At which pressure does the mean nearest-neighbour distance of TaVS5 (I4mm) reach 2.200 Å, within 0.002 Å? We answer this with SevenNet-l3i5 calculations in SevenNet 0.13.0. The setting must come from the list 0, 1, 2 and 3 GPa, as these are the only values at which a run is possible.

At 0 GPa, the starting point, the calculation yields 2.223 Å. The value so far is too high. Since pressure usually brings the atoms closer together, the next run moves to 2 GPa, which gives 2.200 Å. The result is close enough to the target of 2.200 Å, so no further run is needed.